Searching crystals of space group C2/m for a target density

The task: find one of 15 crystals of space group C2/m whose density is 7.841 g/cm³, within 0.300 g/cm³. We calculate candidates one by one with MACE-MPA-0 in MACE. The mean atomic mass needs no new calculation. The table shows it for each candidate.

```
candidate    mean atomic mass (u)
Cr2GaAuO4                    54.3
Li12I2BrCl9                  30.7
CaCd2C3N6                    32.1
TaW3Si8                      79.8
Y4PIO4                       57.7
ScAlCu2O4                    32.9
Ga2In2GeO8                   43.8
CoNi4                        58.7
CaMgSe2                      55.6
SnPb5Te6                    160.0
La2AlBiO6                    61.0
WMoSi4                       65.4
YScIn2N4                     52.4
Hf4Al6CuAu                   94.7
Hf4CoCu                     139.4
```

We draw on earlier results for crystals of space group C2/m. In these, a higher mean atomic mass mostly means a higher density. That steers the choice.

1. Candidate one is La2AlBiO6. The calculation gives 7.234 g/cm³.
2. This is too low. So we pick a crystal with a higher mean atomic mass: TaW3Si8, with 79.8 u. It gives 9.647 g/cm³.
3. Fit a straight line to the last two results. The target sits at a mean atomic mass of about 65.7 u. WMoSi4, with 65.4 u, is the best match left and yields 8.018 g/cm³.

So this crystal is the one we want. The search ends.